# A target band gap among crystals of space group Cm that contain sulfur

The task is to find, among 10 crystals of space group Cm that contain sulfur, one whose band gap is 1.5 eV, within 0.1 eV. Candidates are calculated one after another with r2SCAN in the unnamed code. The mean atomic masses of all candidates are available beforehand and listed here:

| candidate | mean atomic mass (u) |
|---|---|
| Co3Ni3Sn4S4 | 68 |
| MgCu2SiSe3S | 56 |
| Cd3HgTe2SeS | 113 |
| CdCu2PbTeS3 | 84 |
| Cu2HgGeTeSeS2 | 84 |
| Mg2Cd2TeS3 | 62 |
| Ag3Te2C3SN3 | 57 |
| Cd3HgTeS3 | 95 |
| Ag10SbPS8 | 74 |
| In4Te5S | 113 |

Earlier results for crystals of space group Cm that contain sulfur point to a trend. A higher mean atomic mass mostly comes with a smaller band gap, so we pick candidates accordingly. For In4Te5S, the first crystal calculated, the band gap is 0.9 eV. Because the result is too low, Cd3HgTeS3 is calculated next. Its mean atomic mass of 95 u is lower, and it yields 0.5 eV. Cd3HgTeS3 does not follow the rule of thumb: its result lies further from the target. Other things besides the mean atomic mass matter, and the search continues. Because the result is too low, Co3Ni3Sn4S4 is calculated next. Its mean atomic mass of 68 u is lower, and it yields 0.0 eV. Contrary to the rule of thumb, Co3Ni3Sn4S4 takes us further from the target. The mean atomic mass is clearly not the only factor, and we continue. Because the result is too low, MgCu2SiSe3S is calculated next. Its mean atomic mass of 56 u is lower, and it yields 1.5 eV. The value is within the tolerance, so the search ends with this crystal after four runs.